The task is to find the biaxial strain in the (11-20) plane at which CrTe (NiAs type) has a density of 7.136 g/cm³. A result within 0.020 g/cm³ counts. We use LDA in CP2K. Keep in mind that we cannot pick any setting we like. Runs exist for -2.4, -1.2, 0, +1.2 and +2.4 % and nothing else.

We begin with a run at -2.4 %. It returns 7.367 g/cm³. We are too high at the moment. Recall that stretching a crystal usually lowers its density. This points us to -1.2 %, which gives 7.248 g/cm³.

A linear estimate gives about -0.1 %. We pick 0 %, the closest available setting. The run gives 7.132 g/cm³. That meets the tolerance. No further runs are needed.

Here is the full list of runs. The order is the order of calculation.

| strain (%) | density (g/cm³) |
|---|---|
| -2.4 | 7.367 |
| -1.2 | 7.248 |
| 0 | 7.132 |